## Setting the density of LaC2 (I4/mmm) by means of the pressure

Calculations with VASP at the PBEsol level were used to find the pressure for which the density of LaC2 (I4/mmm) lies within 0.030 g/cm³ of 6.032 g/cm³. I could run the calculations only at the following settings: 0, 4, 8 and 12 GPa.

The starting point was 4 GPa, where the value came out as 5.684 g/cm³.

It is known that pressure raises the density. Because the current value was too low, this pointed to 12 GPa as the next setting, and the run there gave 6.038 g/cm³. With this value inside the tolerance, I ended the search, having made two runs.